A search among crystals of space group Immm for a crystal with a given volume per atom

The volume per atom of 12 crystals of space group Immm is to be calculated with PBE in VASP, one candidate at a time, until one meets 23.49 Å³ within 0.50 Å³.

The mean atomic mass is already known for every candidate and is listed in the table below.

\begin{tabular}{lr}
\hline
candidate & mean atomic mass (u) \\
\hline
Mg2SnS3 & 43.9 \\
HoMn6Al6 & 50.5 \\
Tm6GaCo2 & 133.5 \\
ZrNb2C3 & 52.2 \\
Ho6GaCo2 & 130.8 \\
InP & 72.9 \\
Nd4Ho8Co5Bi & 133.3 \\
CrWO4 & 50.0 \\
TiNbB4 & 30.7 \\
YFe10Ge2 & 61.0 \\
Zr3GeO8 & 39.5 \\
CoPt2Si6 & 68.6 \\
\hline
\end{tabular}

For crystals of space group Immm, earlier results indicate that the volume per atom is mostly larger where the mean atomic mass is higher, and the search made use of this.

We begin with YFe10Ge2, which gives 13.11 Å³.

This is too low, so a crystal with a higher mean atomic mass comes next: Ho6GaCo2, whose mean atomic mass is 130.8 u. It gives 23.72 Å³.

This crystal therefore meets the target of 23.49 Å³, which completes the search after two runs.